# On the biaxial strain in the (0001) plane required for a prescribed volume per atom of KCrS2 (R-3m)

This section determines the biaxial strain in the (0001) plane at which the volume per atom of KCrS2 (R-3m) equals 20.17 Å³ to within 0.07 Å³, using SevenNet-0 calculations in SevenNet. Within the present scheme, calculations are possible exclusively at -3.6, -2.4, -1.2 and 0 %.

At 0 %, the first calculation yields 20.70 Å³. The current value is too high. It is known that stretching a crystal usually gives it more volume. The search therefore moves to -1.2 %, which yields 20.36 Å³.

The straight line through the two most recent results meets the target at roughly -1.9 %. At -2.4 %, the nearest setting that can be used, the calculation gives 20.03 Å³. The available settings do not include one that reaches 20.17 Å³ within the tolerance. The results for the neighbouring settings -2.4 % and -1.2 % lie on either side of it, with -2.4 % the closer at 20.03 Å³. Linear interpolation between these results gives about -1.9 %.